At which strain along [010] under uniaxial stress does the transverse strain of Zn3SeS2 (C222) come to 0.30 %, give or take 0.06 %? We answer this with PET-MAD-S 1.6+D3(BJ) runs in UPET. The available settings are limited to -2.4, -1.2, +1.2 and +2.4 %, and the answer must be sought among these.

The first run, at +1.2 %, gives −0.32 %. −2.4 % is the next setting to try, since the current value is too low and a crystal that is stretched in one direction usually shrinks across it. It comes out at 0.67 %. The linear estimate says about −1.1 %. We ran the nearest available setting, −1.2 %, and got 0.33 %. That is within the tolerance, so the search stops here after three runs.